### Search for a given effective hole mass among crystals that contain selenium

This entry seeks, among 13 crystals that contain selenium, one with an effective hole mass of 0.709 mₑ, within 0.030 mₑ. The effective hole mass is calculated for one candidate at a time with PBE in GPAW with local orbitals. Structural relaxation preceded these calculations and was done with PBEsol.

Each candidate's band gap, taken from earlier calculations, is shown in the following table.

| candidate | band gap (eV) |
|---|---|
| ZnGa2Se4 (I-4) | 1.585 |
| PbSe (rock salt) | 0.290 |
| MgZnSe2 (P3m1) | 1.690 |
| FeSeS (Pmn2_1) | 0.609 |
| Mg3Zn2CdSe6 (P3m1) | 1.311 |
| TaCu3SeS3 (R3m) | 1.800 |
| TiSnSe4O12 (P-1) | 2.571 |
| Al4SeS3 (Pm) | 1.870 |
| GaCuSeS (Cc) | 0.523 |
| MgZnHg2Se4 (C2) | 0.337 |
| Zn4TeSe3 (Cm) | 0.962 |
| Ga4SeS3 (Pm) | 1.770 |
| MgZnHg2Se4 (I-42m) | 0.367 |

Within crystals that contain selenium, earlier results link a larger band gap to a larger effective hole mass in most cases, which guides the choice of candidates.

MgZnHg2Se4 (I-42m) comes first. Its effective hole mass is 0.128 mₑ. With the result too low, Zn4TeSe3 is chosen for its larger band gap of 0.962 eV. It returns 0.258 mₑ. The value is below the target. A candidate with a larger band gap, ZnGa2Se4 at 1.585 eV, gives 0.284 mₑ. Since the result falls short of the target, TaCu3SeS3 follows, its band gap being larger at 1.800 eV. The result is 0.723 mₑ. The search ends here, since this crystal meets the target of 0.709 mₑ.